Goal of this search: a lattice parameter a of 7.242 Å for AsS2 (P2_1), with a tolerance of 0.004 Å. The setting varied is share of S replaced by Te. Calculations use rVV10 in the unnamed plane-wave code. For this search, the available settings are 0, 2.08, 3.12 and 6.25 %. Values in between cannot be calculated.

We start at 2.08 %. The result is 7.231 Å. Below target. To learn which way to move, a second run is made at 0 %. It gives 7.211 Å. Next comes a linear estimate. The last two runs point to about 3.2 %. At 3.12 %, the closest setting, the result is 7.243 Å. The result matches 7.242 Å within the tolerance. We stop here.